Calculations with PBEsol in GPAW were used to determine the strain along [001] under uniaxial stress at which the density of WMoAs2P2 (Cm) reaches 8.722 g/cm³, within 0.006 g/cm³. No settings other than -1, 0, +1 and +2 % were considered in the calculations.

At -1 %, the first run yields 8.761 g/cm³. The next run used +1 %, which gave 8.678 g/cm³. This setting was chosen on the side indicated by physics, since stretching a crystal usually lowers its density and the preceding value was too high. The last two runs, joined by a straight line, place the target at about -0.1 %. At 0 %, the nearest setting available, 8.719 g/cm³ is obtained. The target 8.722 g/cm³ is thereby reached within the tolerance, and no further runs were made.